Among 12 crystals that contain lead, a crystal with a minimum direct gap of 1.52 eV, within 0.09 eV, was sought. Candidates were calculated one after another using LDA in Quantum ESPRESSO 7.5. The geometries had been relaxed with a different method, PBE, prior to these calculations. The table below gives the known mean atomic mass of each candidate.

| candidate | mean atomic mass (u) |
|---|---|
| PbSeO3 (P2_1/m) | 67 |
| Mg2Pb3Se5 (I4/mmm) | 107 |
| Hg2Pb2Te3Se (Cm) | 160 |
| TiCu2PbSe4 (I-4) | 87 |
| BaSrHfPbO6 (Pmm2) | 71 |
| CaPbF4 (R-3m) | 54 |
| PbZrO3 (Amm2) | 69 |
| CdPbS2 (P3m1) | 96 |
| ZnPbTeSe (R3m) | 120 |
| PbSe (rock salt) | 143 |
| SrSn2PbO6 (I-42m) | 63 |
| Cu2SiPbSe4 (I-4) | 85 |

For crystals that contain lead, earlier results indicated that minimum direct gap mostly fell as mean atomic mass rose, with a higher mean atomic mass giving a smaller minimum direct gap. Candidates were chosen accordingly. Mg2Pb3Se5 was calculated first and gave 0.63 eV. Being too low, the value called for a crystal with a lower mean atomic mass. Cu2SiPbSe4, at 85 u, was chosen and gave 1.03 eV. A straight line through the last two results gave about 58 u for the mean atomic mass at the target. The candidate left closest to this was CaPbF4, at 54 u, and it gave 4.67 eV. Being too high, the value called for a crystal with a higher mean atomic mass. BaSrHfPbO6, at 71 u, was chosen and gave 1.47 eV. This crystal was accepted as the one sought, which ended the search.